We ask at which biaxial strain in the (0001) plane the minimum direct gap of TiSiC2 (P3m1) reaches 1.06 eV, within 0.01 eV, and answer this with calculations using PBE in SIESTA. The crystal structures rest on a relaxation with LDA, carried out before the present calculations. Runs are available at -1, 0, +1 and +2 % and at no other settings.

The search starts at 0 %, where the result is 1.11 eV. The value lies above the target. One run alone does not reveal the direction, so we try +2 % next and obtain 1.23 eV. The linear estimate from the last two runs points to about -0.8 %. We run the nearest available setting, -1 %, and obtain 1.06 eV. With this result inside the tolerance, the search concludes.